For Ge3SnO8 (P2), which share of Ge replaced by Si brings the lattice parameter b to 5.2185 Å, within 0.0100 Å? Each trial is a PBEsol calculation in Quantum ESPRESSO. The available settings are 0, 33.3, 66.7 and 100 %. There are no runs at any other setting.

Starting point: 33.3 %, which gives 5.3622 Å. Too high, and one run alone gives no direction. At 66.7 % the result is 5.2811 Å. Draw a straight line through the last two points: it hits the target near 92 %. We take 100 %, the closest setting, and get 5.2126 Å. So 100 % is the answer, with 5.2126 Å. We needed three runs.